Crystals of space group Pm that contain nitrogen: search by Young's modulus

The goal is to find, among 9 crystals of space group Pm that contain nitrogen, one with a Young's modulus of 138.74 GPa ± 5.00 GPa. Each candidate is calculated with PET-OMat-S in UPET 0.3.1.

Earlier calculations give the following values of volume per atom for the candidates.

```
candidate   volume per atom (Å³)
AlIn2AsN2                 17.571
Ga3InAs2N2                18.173
Y3Al3In2N8                14.358
GaIn3Sb3N                 28.689
AlGa2BP2N2                13.808
AlIn2SbN2                 19.788
Ga4SbAs2N                 21.567
AlIn2PN2                  16.923
Y2Al3Ga3N8                12.856
```

Earlier results for crystals of space group Pm that contain nitrogen show that those with a larger volume per atom mostly have a lower Young's modulus. This guides the choice of the next candidate.

1. The first candidate is AlIn2PN2, with a Young's modulus of 110.36 GPa.
2. Below the target, so the search turns to a smaller volume per atom. Y3Al3In2N8, at 14.358 Å³, yields 140.14 GPa.

The search ends with Y3Al3In2N8, at 140.14 GPa against a target of 138.74 GPa, after two runs.